**Finding the share of Ni replaced by Cu that gives CoNi6Pt (P4/mmm) a target density**

We look for the share of Ni replaced by Cu at which CoNi6Pt (P4/mmm) has a density of 10.977 g/cm³, within 0.008 g/cm³, using PET-OMat-S calculations in UPET 0.3.1. Calculations are available only at the following settings: 0, 16.7, 66.7, 91.7 and 100 %.

A first calculation at 66.7 % yields 10.850 g/cm³. The value is below the target, but the direction is not yet known, so we try 100 %. This gives 10.765 g/cm³.

From the last two runs, a linear estimate gives about 16.9 %. The closest available setting, 16.7 %, yields 10.956 g/cm³. The linear estimate from the last two runs is about 7.5 %. We take 0 %, the nearest setting available, and obtain 10.975 g/cm³. The result is close enough to the target of 10.977 g/cm³, and the search stops here.